For PtSnS4 (P2/m), which biaxial strain in the (001) plane brings the minimum direct gap to 0.904 eV? We accept a result within 0.007 eV. Calculations are done with LDA, using FLEUR MaX-R8.1. These calculations start from structures relaxed with PBE+D3(BJ). Runs are possible only at -2.25, -1.5, -0.75 and 0 %.

Starting at 0 % gives 0.988 eV. The first run used the setting at one end of the range, and its value came out too high. Only settings on one side remain, so −0.75 % is next. It gives 0.949 eV.

The last two runs define a straight line. It meets the target at roughly −1.62 %. At −1.5 %, the nearest setting, we get 0.901 eV. The tolerance is met, and no further run is needed.